The question is at which strain along [100] under uniaxial stress the volume per atom of Zr2HfGeO8 (P1) reaches 11.47 Å³, to within 0.01 Å³. We answer it by calculation with PBE in Quantum ESPRESSO. We should keep in mind that runs can only be made at the following settings: -1.5, -0.75, 0, +0.75 and +1.5 %.

The first calculation is done at -0.75 %. It gives 11.50 Å³. The value so far is too high. Since stretching a crystal usually gives it more volume, the next setting should lie on the side this indicates, and so we take -1.5 %, which gives 11.47 Å³. This result is within the tolerance, so the search is finished.